# Determination of the pressure at which CdSnO2 (P4mm) attains a target band gap

The question addressed was at which pressure the band gap of CdSnO2 (P4mm) attains 0.928 eV, within 0.010 eV. It was answered by GLLB-SC calculations performed with GPAW. Structural relaxation had been performed with r2SCAN+D3(BJ) before the calculations reported here. No runs can be carried out except at 0, 0.5, 1 and 2 GPa.

A first calculation was made at 0 GPa, yielding 1.183 eV. A value above the target was obtained in the first run, which used a setting at one end of the range. The search is therefore continued on the one remaining side, with 1 GPa. The result is 1.040 eV. The last two results, joined by a straight line, place the target at about 1.78 GPa. At 2 GPa, the nearest setting available, 0.933 eV was obtained. The target of 0.928 eV is thus met within the tolerance, and the search is ended after three runs.